For HfTaNb2N4 (P2/m), the pressure is sought at which the lattice parameter b comes to 3.080 Å within 0.001 Å. The runs use LDA in Quantum ESPRESSO. Calculations are available only at the following settings: 0, 2.5, 5 and 10 GPa.

At 0 GPa, the first run yields 3.107 Å. It is known that pressure usually shortens the lattice parameters. As the value is too high, the search moves to 2.5 GPa and obtains 3.100 Å.

The last two runs, joined by a straight line, meet the target at about 9.6 GPa. The run at 10 GPa, the nearest available, gives 3.080 Å. The result meets the target of 3.080 Å within the tolerance, so no further run is needed. The search took three runs.